### Setting the strain along a shortest lattice vector under uniaxial stress to get the target ionisation energy for Sb2S3 (single layer)

The question was what strain along a shortest lattice vector under uniaxial stress brings the ionisation energy of Sb2S3 (single layer) to 5.713 eV, give or take 0.004 eV. I searched for the answer with PBE+D4 in CP2K 2026.2. I can't choose the setting freely. The runs can be done at -1.6, -0.8, 0, +0.8 and +1.6 % and at no other values.

The first calculation was at 0 %. It came out at 5.748 eV. That is too high, and from one run I couldn't tell which way to go, so I tried +0.8 % next. It gave 5.753 eV.

That moved away from the target. I switched to -0.8 %, on the other side, and got 5.712 eV. This meets the target of 5.713 eV within the tolerance, and I ended the search after three runs. Interpolating between the runs, exactly 5.713 eV would be reached at about -0.778 %.